The task is to determine the pressure that brings the volume per atom of MoSnTe2S2 (P-6m2) to 21.365 Å³ ± 0.100 Å³, by calculations with rev-vdW-DF2 in VASP. Results can be obtained at 0, 1.5, 3, 4.5 and 6 GPa, but not at intermediate settings.

The first run, at 0 GPa, gives 23.623 Å³.

The current result is too high, and pressure lowers the volume per atom. This points to 1.5 GPa as the next setting. The run there gives 22.825 Å³.

By a linear estimate from the two most recent runs, the target lies at about 4.2 GPa. At 4.5 GPa, the nearest available setting, the result is 21.736 Å³.

A linear estimate from the last two results puts the target near 5.5 GPa. The closest setting available, 6 GPa, gives 21.320 Å³.

The target was 21.365 Å³. This result is within the tolerance, so no further run is needed.